We look for the biaxial strain in the (001) plane that brings the strain normal to the plane of GaInH6N2F6 (Cm) to −1.59 %, within 0.20 %, using PET-OMat-S+D3(BJ) calculations in UPET. We can compute the crystal only at -2, -1, +1 and +2 %.

At −2 %, the calculation returns 1.70 %. The value so far is too high. Since a crystal that is stretched in a plane usually gets thinner across it, the next run moves to +1 %, which gives −0.77 %. A linear estimate places the target around +2.0 %. We take the nearest setting, +2 %, and obtain −1.60 %. This result lies close enough to the target of −1.59 %, and the search ends after three runs.